Here's a search through 10 crystals of three elements for a density of 5.138 g/cm³ (tolerance 0.200 g/cm³). Each density is an r2SCAN calculation in VASP, done one candidate at a time.

Known mean atomic mass for all candidates:

\begin{tabular}{lr}
\hline
candidate & mean atomic mass (u) \\
\hline
GaAgSe2 (I-42d) & 83.88 \\
GaBN2 (R3m) & 27.14 \\
Ga8Sb7P (P3m1) & 90.07 \\
MgAl2O4 (I4/mmm) & 20.32 \\
CsIO3 (R3m) & 61.56 \\
Ge6SnPb5 (P-4m2) & 132.54 \\
AlCuSe2 (P-4m2) & 62.12 \\
CaCO3 (Pnma) & 20.02 \\
In3Ni8Bi (P-6m2) & 85.25 \\
CoAgO2 (R-3m) & 49.70 \\
\hline
\end{tabular}

The earlier results for crystals of three elements point to a trend: a higher mean atomic mass mostly goes along with a higher density. That's what guides the choice here. The first calculation is for MgAl2O4. It gives 3.448 g/cm³. That's below the target. Next is CoAgO2, whose mean atomic mass is higher at 49.70 u, and it gives 7.963 g/cm³. From the last two results, a linear estimate gives a mean atomic mass of about 31.32 u. Of the remaining crystals, GaBN2 is nearest with 27.14 u. Its result is 5.215 g/cm³. This crystal fits 5.138 g/cm³, which means the search is over after three runs.